Goal: find one of 8 crystals that contain oxygen with an elastic constant C44 of 33 GPa, within 4 GPa. Candidates are calculated one by one with WC in GPAW 26.7.0.

Earlier calculations give the formation energy of every candidate. The values are listed below.

| candidate | formation energy (eV/atom) |
|---|---|
| CdO (rock salt) | -1.055 |
| BaGe2PbO6 (Fm-3m) | -1.798 |
| ZnO (rock salt) | -1.357 |
| WO3 (ReO3 type) | -2.174 |
| SrGe2PbO6 (Fm-3m) | -1.856 |
| TiSiO4 (F-43m) | -2.881 |
| MgTiO3 (cubic perovskite) | -2.588 |
| ZrSiO4 (F-43m) | -3.015 |

Among crystals that contain oxygen, a higher formation energy mostly goes with a higher elastic constant C44. Earlier results show this, and the search uses it.

Candidate 1 is MgTiO3, with a result of 73 GPa.

Above the target, so we move to a lower formation energy. ZrSiO4 has -3.015 eV/atom and gives 26 GPa.

By a straight line through the last two points, the target lies at a formation energy near -2.951 eV/atom. We pick TiSiO4, with -2.881 eV/atom. It gives 34 GPa.

This is the one that was looked for. The search stops after three runs.